## Screening crystals that contain tin by volume per atom

Among 12 crystals that contain tin, one with a volume per atom of 23.1 Å³ is sought. The tolerance is 0.2 Å³. Candidates are calculated one after the other with GFN1-xTB in tblite.

The mean atomic mass of every candidate is already known. It is listed below.

```
candidate   structure  mean atomic mass (u)
Si7GeSn4           Pm                 62.01
SiGe8Sn3         P31m                 80.44
Si7Ge2Sn           Cm                 46.06
Si3Sn4Pb         Pmm2                 95.79
Si5Sn7           P3m1                 80.95
Si10GeSnC8         P1                 28.41
Si7Sn              Cm                 39.41
Si3GeSn3           Cm                 73.29
Ge9Sn            Imm2                 77.24
Si3Sn              R3                 50.74
Ge4Sn             R3m                 81.85
SiGe5Sn2          I-4                 78.58
```

Earlier results for crystals that contain tin show a trend. Those with a higher mean atomic mass mostly have a larger volume per atom. This guides the choice. The rule applies only to crystals that contain tin.

The first candidate is Si7GeSn4. Its volume per atom comes out at 25.2 Å³. Too high. The next pick is Si3Sn, whose mean atomic mass is lower, at 50.74 u. The result is 23.9 Å³. The last two results define a straight line. It reaches the target at a mean atomic mass of roughly 43.80 u. Si7Ge2Sn, at 46.06 u, is the nearest remaining crystal. It yields 23.3 Å³. This crystal is the one sought. The search ends.